Target: band gap of LiNbO3 (R-3) equal to 5.80 eV (tolerance 0.01 eV). Varied: pressure. Method: HSE06@PBE, GPAW 26.7.0. The calculations use structures previously relaxed with PBEsol. Calculations are available only at 0, 4, 8 and 12 GPa.

Run 1: 0 GPa, result 5.88 eV. Result of the first run, at an extreme setting: too high. Settings on one side are therefore excluded, and 4 GPa is run next. It gives 5.83 eV.

From the last two points, a straight line predicts the target at about 6.4 GPa. Running at 8 GPa, the nearest available value, gives 5.78 eV. Result: no setting within the tolerance. Neighbouring settings 4 GPa and 8 GPa give values on either side of 5.80 eV. The nearer one is 8 GPa, at 5.78 eV. Interpolating linearly, 5.80 eV would be reached at about 6.4 GPa.

The following table lists every run described above, in order of execution.

| pressure (GPa) | band gap (eV) |
|---|---|
| 0 | 5.88 |
| 4 | 5.83 |
| 8 | 5.78 |